**Finding a crystal with a set formation energy among crystals of space group I4_1/amd**

Question: which of 15 crystals of space group I4_1/amd reaches a formation energy of -1.44 eV/atom, within 0.10 eV/atom? I compute candidates one by one using r2SCAN in the unnamed plane-wave code. The table below lists the mean nearest-neighbour distance of every candidate, taken from earlier calculations.

```
candidate	mean nearest-neighbour distance (Å)
LiInO2	2.17
TiNbC2	2.18
NbB2	2.00
Sc2N	2.23
ThPb	3.31
IrO2	1.98
ThSi2	2.65
TiTaN2	2.14
CaCrO4	1.76
WPbO4	1.91
YVO4	1.81
LuVO4	1.80
MgWO4	1.82
HfSiO4	1.71
SrAg2S2	2.51
```

Within crystals of space group I4_1/amd, earlier results link a larger mean nearest-neighbour distance to a higher formation energy in most cases. I let this steer the search.

My first run is for MgWO4. The formation energy is -2.52 eV/atom. Below the target, so the next candidate should have a larger mean nearest-neighbour distance. Sc2N, at 2.23 Å, gives -1.42 eV/atom. That puts it within the tolerance of the target, so this is the crystal sought, found after two runs.